The goal is a crystal with a bulk modulus of 51.9 GPa. A deviation of up to 6.0 GPa is accepted. There are 10 crystals of space group I-4m2 to choose from. We calculate them one by one with PET-OMAD-S in UPET.

The table below gives the mean nearest-neighbour distance of every candidate. These values come from earlier calculations.

| candidate | mean nearest-neighbour distance (Å) |
|---|---|
| NbNiRuSi2 | 2.400 |
| VWMo2Si8 | 2.557 |
| Si5Ge | 2.361 |
| Zn4BeTe5 | 2.577 |
| LiIn2BiSe2 | 2.628 |
| Si4Ge5Pb | 2.439 |
| NbWO4 | 1.993 |
| In2CuAsTe2 | 2.603 |
| TiSi2C3 | 1.916 |
| Ga5SbAs2P2 | 2.427 |

For crystals of space group I-4m2, a larger mean nearest-neighbour distance mostly goes with a lower bulk modulus. The search uses this trend to pick candidates.

First comes VWMo2Si8. Its result is 198.0 GPa. Since the result is too high, In2CuAsTe2 comes next. Its mean nearest-neighbour distance of 2.603 Å is larger. The calculation gives 50.1 GPa. The crystal matches the target within the tolerance. The search ends.